### Search among crystals that contain titanium for a given density of states near the Fermi level

Target density of states near the Fermi level: 0.264 states/eV per atom, within 0.030 states/eV per atom. Candidates: 12 crystals that contain titanium. Calculated one by one, PBEsol, FLEUR MaX-R8.1. Relaxation was done separately, with LDA.

Table of candidates with their known mean atomic mass:

| candidate | structure | mean atomic mass (u) |
|---|---|---|
| TiFeIrRe | P4mm | 120.5 |
| Ti2NiPtSi4 | Pm | 57.7 |
| TiSi | Pnma | 38.0 |
| TiCo2Sn | Heusler | 71.1 |
| TiNi | Cmcm | 53.3 |
| TiWSi | Cmcm | 86.6 |
| TiMo | Cmme | 71.9 |
| ZrTiGe2 | Amm2 | 71.1 |
| TiVGe2 | P-6m2 | 61.0 |
| HfTiVO6 | P3m1 | 41.5 |
| TiSiGe | C2/c | 49.5 |
| TiFeNiRe | P4mm | 87.2 |

For crystals that contain titanium, a higher mean atomic mass mostly goes with a higher density of states near the Fermi level. That is from earlier results. We use it to pick the next candidate. Run 1 is HfTiVO6. Its density of states near the Fermi level comes out at 0.306 states/eV per atom. Too high. Next comes TiSi, whose mean atomic mass is lower at 38.0 u. Its result is 0.284 states/eV per atom. This crystal is the one we wanted. Search done after two runs.